The task is to determine the share of Mg replaced by Sr that brings the mean nearest-neighbour distance of MgSe (rock salt) to 3.092 Å, allowing a deviation of 0.020 Å. Each run is a PET-OMAD-S calculation in UPET. Consider only 0, 25, 50, 75 and 100 %, since runs at any other setting are not possible here.

Start with 50 %. The result is 2.949 Å.

Too low. To learn which way to move, a second run follows at 75 %, giving 3.031 Å.

Drawing a straight line through the last two results puts the target near 94 %. The closest setting available is 100 %. It gives 3.098 Å.

This meets the target of 3.092 Å within the tolerance. The search ends after three runs.